### Search over share of Se replaced by Te for a target mean nearest-neighbour distance in CdSe (wurtzite)

We want to know the share of Se replaced by Te at which CdSe (wurtzite) has a mean nearest-neighbour distance of 2.6890 Å, to within 0.0090 Å. The runs below were done with PBEsol in VASP 6.6.1. Calculations are available only at the following settings: 0, 25, 50, 75 and 100 %.

The first run, at 25 %, gives 2.6604 Å.

Too low. Since one point says nothing about the direction, we make a second run at 75 %, which gives 2.7282 Å.

From a linear estimate based on the last two runs, the target should lie at about 46 %. Running at 50 %, the closest available setting, gives 2.6877 Å.

The result lies within the tolerance, and no further runs are needed.